### Searching crystals of three elements for a chosen electronic permittivity

Among 12 crystals of three elements, we look for an electronic permittivity of 6.73, within 0.30. Calculations with LDA in VASP handle one candidate at a time. A separate method, PBEsol, was used to relax the structures first.

Previous work has computed the minimum direct gap for each candidate. The table collects these values.

<table>
<tr><th>candidate</th><th>structure</th><th>minimum direct gap (eV)</th></tr>
<tr><td>Al5As4P</td><td>Imm2</td><td>1.3</td></tr>
<tr><td>Cs4Br3Cl</td><td>Im-3m</td><td>4.4</td></tr>
<tr><td>Si5GeN8</td><td>I-4</td><td>3.7</td></tr>
<tr><td>Rb4Br3Cl</td><td>Im-3m</td><td>4.0</td></tr>
<tr><td>ScGaN2</td><td>P-4m2</td><td>2.8</td></tr>
<tr><td>K4Br3Cl</td><td>Im-3m</td><td>3.9</td></tr>
<tr><td>ScInN2</td><td>P-4m2</td><td>2.0</td></tr>
<tr><td>Cs4ZnCl6</td><td>Im-3m</td><td>3.8</td></tr>
<tr><td>Al3As2P</td><td>P3m1</td><td>2.0</td></tr>
<tr><td>Mg2SeS</td><td>P-4m2</td><td>2.6</td></tr>
<tr><td>AlBN2</td><td>P3m1</td><td>5.1</td></tr>
<tr><td>Tl2SiF6</td><td>Fm-3m</td><td>4.7</td></tr>
</table>

Among crystals of three elements, a larger minimum direct gap usually goes with a lower electronic permittivity. The search uses this as a guide.

The first candidate is K4Br3Cl. Its electronic permittivity comes out at 2.94.

The result falls short. We turn to a crystal with a smaller minimum direct gap: ScInN2, at 2.0 eV. Its result is 6.84.

The result falls within the tolerance. This is the crystal the search set out to find.